Selecting from crystals that contain bromine by band gap

This search looks through 10 crystals that contain bromine for a band gap of 1.1 eV, within 0.2 eV. I ran revPBE+D3(BJ) calculations in GPAW 26.7.0 for one candidate after another. Before these calculations, I relaxed all structures with PBE.

For every candidate, the mean atomic mass was known beforehand. It is listed below.

```
candidate,structure,mean atomic mass (u)
KGaBr3,R3c,70
KHgBr3,R3c,96
KNaBr3,R-3c,60
CsCdBr3,P6_3/mmc,97
KLiBr3,R-3c,57
CsCu2Br3,Cmcm,83
CaCdAsBr,Pmm2,77
CsMgBr3,P6_3/mmc,79
CsCaBr3,P6_3/mmc,83
KAgBr3,R3c,77
```

To choose among the candidates, I rely on earlier results for crystals that contain bromine, which show that those with a higher mean atomic mass mostly have a larger band gap. My first calculation was for CsCaBr3. It gave 4.3 eV. Since the value exceeds the target, I took KNaBr3, whose mean atomic mass is lower at 60 u. The result was 0.0 eV. A straight line through the last two results puts the target at a mean atomic mass of about 66 u. Of the remaining candidates, KGaBr3 comes nearest (70 u), and it gave 0.0 eV. The result is below the target. Next came CsMgBr3, with a higher mean atomic mass of 79 u, which gave 4.2 eV. The result is above the target. Next came CaCdAsBr, with a lower mean atomic mass of 77 u, which gave 1.2 eV. With this result inside the tolerance, I have found the crystal, after five runs.